Finding the thickness of a film with (100) faces at which SnO2 (rutile) reaches a target minimum direct gap

We want the thickness of a film with (100) faces at which SnO2 (rutile) has a minimum direct gap of 2.151 eV. A tolerance of 0.020 eV is allowed. The runs use r2SCAN in VASP 6.6.1. The crystal structures were relaxed beforehand with PBEsol. Only 4.8, 7.1, 9.5 and 11.9 Å can be used as settings.

We start at 4.8 Å. The result is 2.462 eV. The first run used the setting at one end of the range, and its value came out too high. Only settings on one side remain, so 9.5 Å is next. It gives 2.233 eV.

That moved toward the target but did not reach it. We continue to 11.9 Å, which gives 2.151 eV. This is within the tolerance. The search ends after three runs.